Among 8 crystals that contain lanthanum, a crystal with a maximum zone-centre phonon frequency without LO shift of 399 cm⁻¹, within 10 cm⁻¹, was sought. Candidates were calculated one after another using RPBE in SIESTA 5.4.2. Earlier calculations had already given volume per atom for every candidate. These values are listed below.

| candidate | structure | volume per atom (Å³) |
|---|---|---|
| LaAl4 | I4/mmm | 21.572 |
| La2SO2 | P-3m1 | 20.578 |
| LiLa2Rh2 | P4/mbm | 23.930 |
| LaP | rock salt | 28.465 |
| Ba2LaNbO6 | Fm-3m | 17.199 |
| CsLaNF | R3m | 24.167 |
| LaSc3O6 | R3 | 13.298 |
| Cs2LaTlCl6 | Fm-3m | 41.611 |

Among crystals that contain lanthanum, a larger volume per atom had mostly gone with a lower maximum zone-centre phonon frequency without LO shift in earlier results, and the choice was guided by this.

The search began with LaAl4, whose maximum zone-centre phonon frequency without LO shift came out as 367 cm⁻¹.

To bring the value up toward the target, La2SO2 was taken next for its smaller volume per atom of 20.578 Å³. The result was 391 cm⁻¹.

This crystal was within the tolerance of the target, and the search ended after two runs.